TaN (WC type): adjusting strain along [0001] under uniaxial stress to reach a given volume per atom

Using VASP 6.6.1 at the PBE level, we searched for the strain along [0001] under uniaxial stress giving TaN (WC type) a volume per atom of 10.97 Å³, within 0.02 Å³. Calculations can only be run at the following settings: 0, +1.2, +2.4 and +3.6 %.

The run at +1.2 % comes out at 11.03 Å³.

Because stretching a crystal usually gives it more volume, a result that is too high calls for a move towards 0 %. That run gives 10.94 Å³. No setting meets the tolerance. The target of 10.97 Å³ lies between the results for the neighbouring settings 0 % and +1.2 %, but neither is close enough. The closer is 0 %, at 10.94 Å³. A straight line between the two results reaches the target at about +0.4 %.